Goal: find the strain along [100] under uniaxial stress at which the mean nearest-neighbour distance of Bi3SbTe6 (Pm) reaches 3.067 Å, within 0.001 Å. Calculations with r2SCAN+D3(BJ) in VASP answer this. The settings open to us are limited to -2.4, -1.2, 0, +1.2 and +2.4 %.

Run one is at −1.2 % and gives 3.054 Å. Next run: 0 %, chosen because the value is too low and stretching a crystal usually moves its atoms apart. It gives 3.059 Å. Drawing a straight line through the last two results puts the target near +1.9 %. Next run at +2.4 %, the nearest available, gives 3.067 Å. Target reached within the tolerance after three runs, so no further runs are needed.